Calculations with AM05 in ABINIT 10.8.3 are used to identify which of 12 crystals that contain gallium has a band gap of 1.53 eV, to within 0.09 eV. They are done one candidate at a time. All structures were first relaxed with PBEsol, and the calculations were then performed on them. Each candidate's mean atomic mass is available beforehand and is shown in the table.

| candidate | structure | mean atomic mass (u) |
|---|---|---|
| GaInP2 | R3m | 62 |
| ScGaInN3 | P3m1 | 45 |
| GaInSb2 | R3m | 107 |
| GaN | wurtzite | 42 |
| GaInAs2 | R3m | 84 |
| AlGaInP3 | P3m1 | 51 |
| GaP | wurtzite | 50 |
| AlGaInAs3 | P3m1 | 73 |
| AlGaInSb3 | P3m1 | 96 |
| ScGaCu2O4 | P-3m1 | 38 |
| Ga3AlN4 | P-43m | 37 |
| ScGaO3 | R-3 | 33 |

In earlier results for crystals that contain gallium, the mean atomic mass and the band gap mostly move in opposite directions: a higher mean atomic mass goes with a smaller band gap. This is used to select the next candidate. The calculation for AlGaInP3, the first candidate, yields 1.12 eV. Too low. We move to a lower mean atomic mass and take GaN, whose mean atomic mass is 42 u. The result is 1.97 eV. The last two results indicate, by a linear estimate, a mean atomic mass of roughly 47 u. Among those left, ScGaInN3 with 45 u is nearest, and its result is 1.55 eV. Since this is within the tolerance, this crystal is the one that was looked for.